We have 14 crystals that contain titanium. We want one with a maximum atomic orbital moment of 0.048 μB, give or take 0.003 μB. Each candidate is calculated in turn, using PBEsol+SOC in VASP. All structures had already been relaxed with r2SCAN. The calculations here used those structures.

Earlier calculations give the maximum atomic spin moment of each candidate. They are listed below.

| candidate | structure | max. spin moment of an atom (μB) |
|---|---|---|
| HfTiF6 | Fm-3m | 1.6 |
| Ti3Al2Ni2Cu3 | Amm2 | 0.4 |
| Ti3WO8 | Immm | 0.4 |
| TiNiO3 | R-3 | 1.5 |
| TiAl5 | R32 | 0.2 |
| Ba2TiRuO6 | P4/mmm | 0.5 |
| Ti3Cu4 | I4/mmm | 0.3 |
| Ti2Al5Ag | Amm2 | 0.2 |
| TiVO4 | I-4m2 | 0.9 |
| Ti3Ag5 | Amm2 | 1.0 |
| TiCrSiC3 | P3m1 | 1.7 |
| TiCu7 | Fm-3m | 0.5 |
| Ti3CrN4 | Pm-3m | 2.3 |
| TiNbCo4 | Pmma | 0.6 |

Among crystals that contain titanium, a larger maximum atomic spin moment mostly goes with a larger maximum atomic orbital moment. This guides our choice.

We start with TiNiO3. The result is 0.144 μB.

Above the target, so the next candidate should have a smaller maximum atomic spin moment. TiAl5, at 0.2 μB, gives 0.004 μB.

Draw a straight line through the last two results. It puts the target at a maximum atomic spin moment of about 0.6 μB. Of the candidates left, TiNbCo4 comes nearest, at 0.6 μB. It gives 0.040 μB.

With the result below the target, the search moved to TiVO4, whose maximum atomic spin moment is larger at 0.9 μB, and obtained 0.049 μB.

So this is the crystal that matches the target of 0.048 μB. The search ends.